Target: a substitution energy of 0.533 eV, within 0.100 eV, among 11 tin-doped crystals. Candidates are calculated one at a time with PBEsol in VASP. The change in volume per atom of each candidate is known from earlier calculations:

```
candidate    crystal structure                                                             defect  change in volume (%)
Ga3InCu4O8                P2/m                                         Sn-doped, cell of 32 atoms                   3.9
LiZnPS4                    I-4                                         Sn-doped, cell of 35 atoms                   2.0
ScAlGaN3                  I4mm  Sn-doped, −2% biaxial strain in the (001) plane, cell of 30 atoms                   3.5
AlGa2AsN2                 P3m1                                         Sn-doped, cell of 24 atoms                   4.8
Na4HgP2                   R-3m                                         Sn-doped, cell of 28 atoms                   3.4
AlInAsP                   Pmm2                                         Sn-doped, cell of 32 atoms                   2.1
GaIn2Sb2As              Pmn2_1                                         Sn-doped, cell of 24 atoms                   1.8
Al2GaP3                   C222                                         Sn-doped, cell of 24 atoms                   1.8
Al3Sb2As                  P3m1                                         Sn-doped, cell of 36 atoms                  −0.1
NbSbTe4                   P2/m                                         Sn-doped, cell of 24 atoms                   1.7
Al3Ga3Sb2P4               Pmm2                                         Sn-doped, cell of 24 atoms                  −0.3
```

Among tin-doped crystals, a larger change in volume per atom mostly goes with a higher substitution energy, according to earlier results. The search uses this. The first candidate is Sn-doped AlInAsP, with a substitution energy of 1.689 eV. A candidate with a smaller change in volume per atom should bring the value down. The next one is Sn-doped Al3Sb2As, whose change in volume per atom is −0.1 %, and it gives 0.925 eV. Above target. Sn-doped Al3Ga3Sb2P4, whose change in volume per atom is smaller at −0.3 %, gives 0.624 eV. This crystal matches the target of 0.533 eV. The search ends after three runs.